## Hunting for a particular band gap among crystals of space group Pm

Here the search runs over 13 crystals of space group Pm: the aim is a band gap of 1.42 eV, within 0.20 eV, and each candidate is calculated on its own with r2SCAN+D3(BJ) in VASP. Each structure had first been relaxed with PBEsol, a separate method from that used for the calculations themselves.

For every candidate, the mean atomic mass is known in advance:

| candidate | mean atomic mass (u) |
|---|---|
| CsLiH2O2 | 29 |
| Li4Mg2SiGeO8 | 19 |
| In4SbAs2P | 95 |
| Al3Ga3Sb2As2P2 | 62 |
| ZnSiH2O4 | 20 |
| Cs2Ag4IBrCl4 | 87 |
| Hg4Se3S | 134 |
| Cd4Se3S | 90 |
| Al2GaInSe5S | 67 |
| Al4Ga5InSb10 | 89 |
| Al5GaSb3As3 | 66 |
| Li4Cd2SiGeO8 | 30 |
| Al2GaInSeS5 | 48 |

Earlier results for crystals of space group Pm show that those with a higher mean atomic mass mostly have a smaller band gap, which helps to guide the choice. First up is CsLiH2O2: its band gap comes out at 3.52 eV. Too high, so we turn to a higher mean atomic mass, choosing Al2GaInSe5S (67 u), which gives 1.13 eV. From the last two results, the linear estimate is a mean atomic mass of about 62 u. Al3Ga3Sb2As2P2 comes nearest among those not yet tried, with 62 u, and gives 0.36 eV. The result for Al3Ga3Sb2As2P2 is further from the target than before, against the rule of thumb, which means the mean atomic mass does not tell the whole story. The search goes on regardless. To bring the value up, the next choice has a lower mean atomic mass: Al2GaInSeS5, at 48 u, giving 1.29 eV. This is the crystal being sought, so the search ends here.